Pd (fcc): determination of the share of Pd replaced by Pt that yields a target volume per atom

This section describes a search for the share of Pd replaced by Pt that brings the volume per atom of Pd (fcc) to 15.464 Å³, with a tolerance of 0.001 Å³. All runs use SevenNet-l3i5 in SevenNet 0.13.0. The available settings are limited to 0, 25, 50, 75 and 100 %, and no runs are possible at other values.

The initial setting is 75 %, for which the calculation gives 15.629 Å³.

The result is too high, and one run does not show which way the setting should be changed. A second run is therefore made at 25 %, giving 15.464 Å³. This result is accepted as within the tolerance, and the search is concluded.